Selecting among crystals that contain fluorine by band gap

Among 10 crystals that contain fluorine, one with a band gap of 3.98 eV is wanted, to within 0.30 eV. The band gap is obtained for each candidate in turn with r2SCAN+rVV10, using the unnamed plane-wave code. The table below gives the known mean atomic mass of each candidate.

| candidate | structure | mean atomic mass (u) |
|---|---|---|
| HgF | I4/mmm | 110 |
| ScOF | P4/nmm | 27 |
| PbIF | P4/nmm | 118 |
| YCuF4 | I-4 | 38 |
| KF | Pm-3m | 29 |
| RbCdF3 | cubic perovskite | 51 |
| InF3 | R-3c | 43 |
| HgF2 | fluorite | 80 |
| KMgF3 | cubic perovskite | 24 |
| CdF2 | P6_3mc | 50 |

The choice is guided by earlier results for crystals that contain fluorine: within that group, those with a higher mean atomic mass mostly show a smaller band gap. For KF, the first candidate, the band gap comes out at 7.85 eV. The result is above the target, which points to a crystal with a higher mean atomic mass. HgF2, whose mean atomic mass is 80 u, gives 1.44 eV. A straight line through the last two results puts the target at a mean atomic mass of about 60 u. Of the candidates left, RbCdF3 comes closest (51 u), and it gives 3.91 eV. This is the crystal sought, as its value is close enough to 3.98 eV.